Using PBE in the unnamed code, the volume per atom was computed candidate by candidate to find, among 16 crystals that contain strontium, one at 24.1 Å³ within 0.5 Å³. The table below gives the known mean atomic mass of each candidate.

| candidate | structure | mean atomic mass (u) |
|---|---|---|
| SrZrAg2S4 | Cmm2 | 65 |
| SrLiTiH6 | F-43m | 16 |
| BaSrIn2O5 | Cc | 59 |
| Ba3Sr3GaBiO2 | P-4m2 | 99 |
| BaSrSnPbO6 | Pmm2 | 65 |
| Ba3SrZr4O12 | Im-3m | 53 |
| SrSn2PbO6 | Pmn2_1 | 63 |
| Sr2MgIrO6 | Fm-3m | 49 |
| Sr2MgNb2PbO9 | P-3m1 | 49 |
| Sr2MgMoO6 | Fm-3m | 39 |
| SrCoO3 | cubic perovskite | 39 |
| SrTi2SnO6 | I-42m | 40 |
| Ba2Sr2RuMoO8 | Amm2 | 55 |
| SrCd2P2 | P-3m1 | 75 |
| Sr2ZrHfO6 | Amm2 | 54 |
| Sr4TaNbAl2O12 | I4/mmm | 44 |

Among crystals that contain strontium, a higher mean atomic mass had mostly gone with a larger volume per atom in earlier results, and this was used to select the next candidate.

The calculation for SrTi2SnO6, the first candidate, yielded 12.2 Å³. The result fell short of the target, so a candidate with a higher mean atomic mass was calculated next. For SrCd2P2, with 75 u, the result was 24.3 Å³. The search among crystals ended here, as this candidate matched the target within the tolerance.